## Finding a crystal with a target volume per atom among crystals that contain hafnium

Suppose we need a volume per atom of 19.19 Å³, within 0.30 Å³, and have 14 crystals that contain hafnium to choose from. Using MACE-MPA-0 in MACE 0.3.16, we calculate the volume per atom of one candidate after another.

Each candidate's mean atomic mass is already available:

```
candidate,mean atomic mass (u)
Li2HfN2 (P-3m1),44
HfAg (P4/nmm),143
Li2HfO3 (C2/m),40
HfMnSi (P6_3/mmc),87
ZrHf3Si2C2 (Pm),88
Hf2VRh (I4_1/amd),128
BaSr2Hf4PbO12 (I4/mmm),71
HfGePb2N4 (Cm),90
HfTiNbO6 (Imm2),46
HfSi (rock salt),103
Li2HfMoO6 (C2),38
HfCo2MoSi2 (Pmn2_1),75
HfTiCd2O6 (R3),55
CaHfO3 (P4mm),53
```

We can use a trend from earlier results: in crystals that contain hafnium, a higher mean atomic mass usually comes with a larger volume per atom. The calculation for ZrHf3Si2C2, the first candidate, gives 14.33 Å³. Too low. We pick a crystal with a higher mean atomic mass, HfAg (143 u), and get 19.39 Å³. That matches 19.19 Å³ closely enough, and we have found our crystal.